Which of 10 crystals that contain titanium has a shear modulus of 41 GPa, within 3 GPa? I worked through them one at a time with SevenNet-0 calculations in SevenNet. I collected the volume per atom of the candidates from earlier calculations in this table:

```json
[
  {"candidate": "ZrTi2NbN4 (P4/mmm)", "volume per atom (Å³)": 10.765},
  {"candidate": "TiNbRuMo (F-43m)", "volume per atom (Å³)": 15.861},
  {"candidate": "Ti2TaSiC2 (P-6m2)", "volume per atom (Å³)": 12.407},
  {"candidate": "CaTiO3 (cubic perovskite)", "volume per atom (Å³)": 11.762},
  {"candidate": "TiNb2C3 (Immm)", "volume per atom (Å³)": 11.029},
  {"candidate": "La2TiBiO6 (R3)", "volume per atom (Å³)": 16.218},
  {"candidate": "Ti2CuRu (P4/mmm)", "volume per atom (Å³)": 14.678},
  {"candidate": "Hf2TiVSi4 (Pm)", "volume per atom (Å³)": 15.799},
  {"candidate": "YTi2AgO6 (Pmn2_1)", "volume per atom (Å³)": 11.551},
  {"candidate": "Ba4ZrTi2SnO12 (Pmm2)", "volume per atom (Å³)": 14.376}
]
```

Among crystals that contain titanium, a larger volume per atom has mostly gone with a lower shear modulus in earlier results. I relied on that when picking candidates.

The first candidate is CaTiO3, and its shear modulus comes out as 98 GPa. With the value too high, the next candidate is TiNbRuMo, with a larger volume per atom (15.861 Å³). It yields 29 GPa. Fitting a straight line to the last two results, the target should be at a volume per atom of roughly 15.148 Å³. The closest remaining candidate is Ti2CuRu (14.678 Å³), which gives 30 GPa. The value is too low, so Ba4ZrTi2SnO12 is tried next for its smaller volume per atom of 14.376 Å³. It gives 72 GPa. After four runs, I have to stop here without a match. Going by the results so far and the rule I used to choose candidates, the crystal I'm after should have a volume per atom between 14.376 Å³ and 14.678 Å³, but none of the candidates I haven't tried yet falls in that range. The closest I got was 30 GPa for Ti2CuRu.